We look for a band gap of 5.30 eV, within 0.20 eV, among 12 crystals of space group R-3m that contain oxygen. Each candidate gets its own r2SCAN+D3(BJ)-ATM calculation in the unnamed plane-wave code.

For each candidate, the formation energy is known from earlier calculations. The table shows these values.

```
candidate,formation energy (eV/atom)
YAuO2,-2.465
NaYO2,-3.094
AlGaAu2O4,-1.720
Ba3Nb2O8,-3.185
Zr4C3O,-1.562
AlGaAg2O4,-1.813
MgZn3Sn2O8,-1.863
YCuO2,-2.610
Hf4C3O,-1.564
CuAg3O2,-0.236
Ti4C3O,-1.543
Ba2CuO2F,-2.594
```

Earlier results for crystals of space group R-3m that contain oxygen show that a higher formation energy mostly goes with a smaller band gap. This guides the choice among these candidates. AlGaAg2O4 is calculated first and gives 1.47 eV. This is too low. The next candidate should have a lower formation energy. Ba3Nb2O8, at -3.185 eV/atom, gives 5.29 eV. This is within the tolerance. The search is complete.